Which crystal fits? A target mean nearest-neighbour distance among crystals that contain gallium

The task is to find a crystal among 12 crystals that contain gallium whose mean nearest-neighbour distance is 2.239 Å. A deviation of 0.020 Å is allowed. We calculate one candidate after another with r2SCAN in the unnamed code. The table below lists the candidates with their known mean atomic mass.

\begin{tabular}{lr}
\hline
candidate & mean atomic mass (u) \\
\hline
Ga4Cu2P2Se3S (C2) & 61 \\
Ga2Ag9Sn (P-3m1) & 102 \\
GaIn3As2P2 (P-4m2) & 78 \\
GaInSbN (Pmc2\_1) & 80 \\
Ga4InN5 (R-3m) & 46 \\
AlGaInP3 (P1) & 51 \\
Ti2GaN (R3m) & 45 \\
Sc2AlGa3As6 (P31m) & 65 \\
GaBP2 (Cm) & 36 \\
Ga2InBN4 (P3m1) & 40 \\
Sc3AlGaN5 (Cm) & 30 \\
Ga2InBAs4 (P3m1) & 71 \\
\hline
\end{tabular}

For crystals that contain gallium, earlier results link two properties. A higher mean atomic mass mostly comes with a larger mean nearest-neighbour distance. We pick candidates with this in mind.

The first calculation is for Sc3AlGaN5. It gives 2.119 Å.

We are below the target. Next is Ga2InBN4, with a higher mean atomic mass of 40 u. Its result is 1.822 Å.

The result for Ga2InBN4 moved away from the target. This goes against the rule of thumb. So the mean atomic mass is not all that counts. We continue the search. We are below the target. Next is GaIn3As2P2, with a higher mean atomic mass of 78 u. Its result is 2.533 Å.

A straight line through the last two results puts the target at a mean atomic mass of about 62 u. Of the remaining candidates, Ga4Cu2P2Se3S comes nearest, with 61 u. It gives 2.341 Å.

Draw a straight line through the last two points. It meets the target at a mean atomic mass of about 52 u. We take AlGaInP3, with 51 u, which gives 2.390 Å.

Here the rule of thumb does not hold. The result for AlGaInP3 went the wrong way. The mean atomic mass is not the only thing that counts. We try further candidates. We are above the target. Next is Ti2GaN, with a lower mean atomic mass of 45 u. Its result is 2.249 Å.

The tolerance is met. We have found the crystal we were looking for.